## Finding the biaxial strain in the (11-20) plane that gives TiNb2MoN4 (P3m1) the strain normal to the plane I want

The question is at which biaxial strain in the (11-20) plane the strain normal to the plane of TiNb2MoN4 (P3m1) reaches 0.51 %, within 0.07 %, and r2SCAN calculations in VASP 6.6.1 are used to find it. Keep in mind that the available settings are limited to -1, -0.5, +0.5 and +1 %.

At +0.5 %, the first result is -0.35 %. The value so far is too low, and since a crystal that is stretched in a plane usually gets thinner across it, the next setting to try is -1 %, which gives 0.73 %. Drawing a straight line through the two most recent points puts the target near -0.69 %, so the next run is at -0.5 %, the closest setting available, and it yields 0.36 %. Since -1 % and -0.5 % are neighbours and their results fall on either side of 0.51 %, there is no setting left between them to try. Neither is within the tolerance, so the best we can report is -0.5 % with 0.36 %, along with a linear estimate of about -0.70 % for where the target would be reached.